# Finding the biaxial strain in its plane that gives Re2WMo2S10 (single layer) a target ionisation energy

At which biaxial strain in its plane does the ionisation energy of Re2WMo2S10 (single layer) reach 4.81 eV, within 0.01 eV? Calculations with PBE in the unnamed plane-wave code answer this. Calculations are available only at the following settings: 0, +1.2, +2.4 and +3.6 %.

A first calculation at 0 % yields 4.72 eV. The opening run took the outermost setting and fell short of the target. This leaves a single direction open. Moving to +1.2 % gives 4.81 eV. That falls within the tolerance, which ends the search. It took two runs in total.